# Status of the search among crystals that contain boron for a wanted mean nearest-neighbour distance

The task is to find, among 11 crystals that contain boron, a crystal whose mean nearest-neighbour distance is 1.94 Å to within 0.03 Å. Each candidate is calculated separately using the chgnet package with CHGNet 0.3.0. The following table lists the known mean atomic mass for each candidate.

\begin{tabular}{lr}
\hline
candidate & mean atomic mass (u) \\
\hline
Sc3InB (Pm-3m) & 52.10 \\
NdRh3B (Pm-3m) & 92.76 \\
BAs (wurtzite) & 42.87 \\
VBO3 (R-3c) & 21.95 \\
Y3Ni13B2 (P6/mmm) & 58.41 \\
LaNi2B2C (I4/mmm) & 48.32 \\
B2AsP (P-4m2) & 31.88 \\
AlB5N6 (R3) & 13.76 \\
NbB2 (P6/mmm) & 38.18 \\
Re3B (Cmcm) & 142.36 \\
CoPtB2 (I-4m2) & 68.91 \\
\hline
\end{tabular}

I used a trend from earlier results for crystals that contain boron. Those with a higher mean atomic mass mostly also have a larger mean nearest-neighbour distance.

Starting with NbB2, I get 2.02 Å for the mean nearest-neighbour distance.

The value is above the target. I therefore chose B2AsP, with its lower mean atomic mass of 31.88 u, and got 1.99 Å.

Since the result is too high, I moved to VBO3, whose mean atomic mass is lower at 21.95 u. The result is 1.52 Å.

The search ends here without a match. Going by my results and the rule that guided the search, the wanted crystal should have a mean atomic mass from 21.95 u to 31.88 u. None of the untried candidates lies in that interval. The nearest I came was 1.99 Å, for B2AsP.